To find a crystal with a Debye temperature of 789.77 K, within 20.00 K, among 9 crystals of space group C2/m, the candidates are calculated successively with LDA in VASP. The candidates, together with their volumes per atom from earlier calculations, are listed below.

```
candidate,volume per atom (Å³)
Li2TaNbN4,10.0
CsK2Cl3,27.1
ScInCu2O4,12.8
Pb2SeS,26.3
Sb4Te5Se,30.0
MgP2O6,10.8
Cs5KCl6,30.4
ScInN2,11.6
MgSiO3,9.7
```

The choice is guided by a trend in earlier results for crystals of space group C2/m: those with a larger volume per atom mostly show a lower Debye temperature.

For MgP2O6, the first candidate, the calculation yields 607.13 K. Since the value falls short of the target, the next candidate should have a smaller volume per atom. The choice falls on MgSiO3 (9.7 Å³), which gives 801.05 K. This crystal is therefore the one sought, and the search ends.